The question was which of these 15 crystals of four elements has an elastic constant C13 of 93 GPa, give or take 3 GPa. I ran the candidates one by one with PBE in the unnamed code. Below is what earlier calculations give for the formation energy of each candidate.

```
candidate   structure  formation energy (eV/atom)
Sc2AlGaO6          R3                       -2.91
CaLa2CdAg4     P4/mmm                       -0.28
LuSc2AlO6          R3                       -3.31
RbMg2AsSe       I-4m2                       -0.74
LiInAg6O4        R-3m                       -0.34
HfTiPb2O6      P4/mmm                       -2.36
Sr3BAsO3     P6_3/mmc                       -2.36
YSc2AlN4          R3m                       -1.55
TiSnPb2O6        P4mm                       -1.83
CdSn2Te2Se       P3m1                       -0.33
Sr2GaSbO6      P4/mmm                       -2.13
BaLaCu2O6      P4/mmm                       -1.65
Li2TaSbO6         R-3                       -2.15
GaCd2CuS4       I-42m                       -0.60
ZnCdSn2O6          R3                       -1.43
```

Among crystals of four elements, a higher formation energy mostly goes with a lower elastic constant C13. That guides the choice here. I started with CaLa2CdAg4, which gave 45 GPa. The result was below the target. So I went to a lower formation energy and chose TiSnPb2O6 (-1.83 eV/atom). That gave 76 GPa. A straight line through the last two results puts the target at a formation energy of about -2.68 eV/atom. Of those left, Sc2AlGaO6 comes nearest, at -2.91 eV/atom. It gave 96 GPa. This one fits, so I stopped here.